The biaxial strain in the (11-20) plane at which the minimum direct gap of AlGa3In2N6 (P3m1) reaches 0.480 eV, within 0.006 eV, was determined by calculations with PBE in VASP 6.6.1. The answer has to be looked for among -1.6, -0.8, 0, +0.8 and +1.6 %, since runs are possible at these settings only.

The search was started at 0 %, where 0.465 eV was obtained. Too low a value was obtained, and one run does not show which way to go. A second run at +1.6 % gave 0.280 eV.

Since the value moved away from the target, a run on the other side at -0.8 % followed and gave 0.481 eV. The target of 0.480 eV is met within the tolerance, so no further runs were needed.